Matching a target density among crystals of space group Pmn2_1

The question is which of 11 crystals of space group Pmn2_1 has a density of 4.536 g/cm³, to within 0.300 g/cm³. We answer it with PET-OMAD-S calculations in UPET, one candidate at a time.

Each candidate's mean atomic mass, known in advance, appears in the table below.

```
candidate   mean atomic mass (u)
Cu3PSe4                     67.2
ZnCu2PbS4                   66.0
ScAlN2                      25.0
PdPtSiGe                   100.6
CdSO4                       34.7
TaPtSi2                    108.0
Cu2BiSbS4                   73.3
GeSn2C                      80.5
GePbSeS                     97.7
HfPtSi2                    107.4
AlGa2SbAs2                  73.0
```

For crystals of space group Pmn2_1, earlier results link a higher mean atomic mass to a higher density in most cases, which directs the search.

The search begins with Cu3PSe4, which yields 5.599 g/cm³. This is too high, so we turn to a crystal with a lower mean atomic mass: CdSO4, with 34.7 u, gives 4.681 g/cm³. This crystal is the one sought, and the search ends.